For CdSiN2 (R3m), we look for the biaxial strain in the (0001) plane at which the density equals 5.82 g/cm³ within a tolerance of 0.01 g/cm³. The answer is found by running r2SCAN calculations in VASP at several settings. Runs can be carried out at -1, -0.5, 0, +0.5 and +1 % and at no other settings.

A first calculation at 0 % returns 5.73 g/cm³. The value so far was too low, and since stretching a crystal usually lowers its density, the search moved to -1 %, which gave 5.82 g/cm³. That result lies close enough to the target of 5.82 g/cm³, and no further runs were needed.